### Adjusting biaxial strain in the (0001) plane to reach a chosen minimum direct gap in AlGaIn2O6 (R3)

Using VASP with PBE, the search determines the biaxial strain in the (0001) plane at which the minimum direct gap of AlGaIn2O6 (R3) equals 2.14 eV, within a tolerance of 0.01 eV. Runs are possible only at the following settings: -3, -2, -1 and 0 %.

The first run, at −1 %, gives 2.07 eV. As the result is too low and the direction of change is not yet known, the workflow tries −3 % next and obtains 2.21 eV. Following a straight line through the previous two runs, the target should lie near −2.0 %. The nearest setting that can be used is −2 %, and it yields 2.14 eV. The result is within the tolerance, so the workflow accepts it and stops the search.